Which of 9 crystals that contain gallium has an effective hole mass of 0.66 mₑ, within 0.05 mₑ? The effective hole mass is calculated with mBJ in VASP for one candidate at a time. Structural relaxation preceded these calculations and was done with r2SCAN.

The table below summarises the band gap of the candidates, known from earlier calculations.

| candidate | structure | band gap (eV) |
|---|---|---|
| Sc2AlGa2N5 | C2/m | 2.194 |
| Ga3As2P | Cmc2_1 | 1.757 |
| Mg4Ga2Ag2Se3S5 | P1 | 2.967 |
| Ga3InN4 | Cm | 2.029 |
| Zn6Al3GaO12 | Cm | 3.146 |
| BaHfGa2O6 | P4/mmm | 3.030 |
| AlGa6InN8 | Cm | 2.583 |
| MgZn2GaInO6 | Pm | 2.386 |
| Ga2BSbAs2 | P3m1 | 1.321 |

Among crystals that contain gallium, a larger band gap has mostly gone with a larger effective hole mass in earlier results, and this guides the search.

The search starts with Zn6Al3GaO12, which gives 1.81 mₑ. With the result above the target, Ga3InN4 is chosen for its smaller band gap of 2.029 eV. It gives 0.65 mₑ. The crystal thus meets the target within the tolerance, and the search ended.